To identify which of 11 crystals of four elements has a net spin moment per atom of 0.24 μB, within 0.04 μB, candidates are calculated singly with LDA in FLEUR. The crystal structures had been relaxed beforehand with PBEsol.

Values of density of states near the Fermi level for all candidates are available from previous calculations:

```
candidate    structure  DOS within 0.2 eV of the Fermi level (states/eV per atom)
MnFe2CoGe2        P3m1                                                        0.7
Nb3Co3SiGe2      P-62m                                                        0.9
SrEuTi2O6        I-42m                                                        1.0
Mn2CoRuGe2       P-6m2                                                        0.7
FeCoPdRh          Pmmm                                                        1.2
Hf2VMn4W          R-3m                                                        0.7
MnFePd3Pt3        P2/m                                                        0.8
Mn2Ni4PdPt        Pmmm                                                        1.2
Sr2CuSbO6        Fm-3m                                                        0.3
MnCoNi2B4           Pm                                                        0.5
MnFeMo4B4         P4/m                                                        0.6
```

Earlier results for crystals of four elements show that a higher density of states near the Fermi level mostly comes with a larger net spin moment per atom. This trend guides the choice of candidates.

The search starts with MnFe2CoGe2, which gives 0.67 μB.

The result is too high. The next candidate, MnCoNi2B4, has a lower density of states near the Fermi level (0.5 states/eV per atom) and gives 0.00 μB.

A straight line through the last two results puts the target at a density of states near the Fermi level of about 0.6 states/eV per atom. Of the remaining candidates, MnFeMo4B4 comes nearest (0.6 states/eV per atom) and gives 0.34 μB.

Outcome of the screening: no match. Expected range of density of states near the Fermi level, from the results and the search rule: 0.5 states/eV per atom to 0.6 states/eV per atom. Untried candidates in that range: none. Closest computed value: 0.34 μB, for MnFeMo4B4.